Which of 9 crystals that contain titanium has a mean nearest-neighbour distance of 1.981 Å, within 0.006 Å? The mean nearest-neighbour distance is calculated with SevenNet-l3i5 in SevenNet, one candidate at a time.

For each candidate, the mean atomic mass is already available:

\begin{tabular}{lrr}
\hline
candidate & structure & mean atomic mass (u) \\
\hline
HfTiMn2O6 & R3 & 43.2 \\
ZrTiPb2O6 & Cm & 64.9 \\
SrTi2PbO6 & P-6m2 & 48.7 \\
TiSnPb2O6 & I4mm & 67.7 \\
HfTiCr2N4 & P2/m & 48.3 \\
TiAl4C4 & P-3m1 & 22.6 \\
ZrTiNi2O6 & R3 & 35.2 \\
TiPd4Ge & P-6m2 & 91.0 \\
BaSrHfTiO6 & Pmm2 & 54.7 \\
\hline
\end{tabular}

Earlier results for crystals that contain titanium show that those with a higher mean atomic mass mostly have a larger mean nearest-neighbour distance. This guides the choice of the next candidate. The first candidate is ZrTiPb2O6. Its mean nearest-neighbour distance comes out as 2.028 Å. The result is above the target. A crystal with a lower mean atomic mass is next, BaSrHfTiO6 at 54.7 u, and it gives 2.133 Å. For BaSrHfTiO6 the value went the wrong way, contrary to the rule of thumb. The mean atomic mass alone does not decide the outcome, and the search continues. Since the value is too high, ZrTiNi2O6 is chosen next for its lower mean atomic mass, 35.2 u. It gives 1.980 Å. The target of 1.981 Å is met by ZrTiNi2O6, at 1.980 Å. That took three runs.